### MoTeSe (single layer): the biaxial strain in its plane required for a given mean nearest-neighbour distance

The biaxial strain in its plane at which the mean nearest-neighbour distance of MoTeSe (single layer) reaches 2.607 Å, within 0.002 Å, was determined by calculations with MACE-MPA-0 in MACE 0.3.16. Runs can only be carried out at the following settings: -2.4, -1.2, 0, +1.2 and +2.4 %.

A value of 2.620 Å was obtained from the first run, at 0 %. The run so far gave a value that is too high, and stretching a crystal usually moves its atoms apart. This points towards −2.4 %, which was run next and gave 2.606 Å. This agrees with the target of 2.607 Å within the tolerance. In total, two runs were made. Exactly 2.607 Å would be obtained at about −2.23 %, as estimated by interpolation between the runs.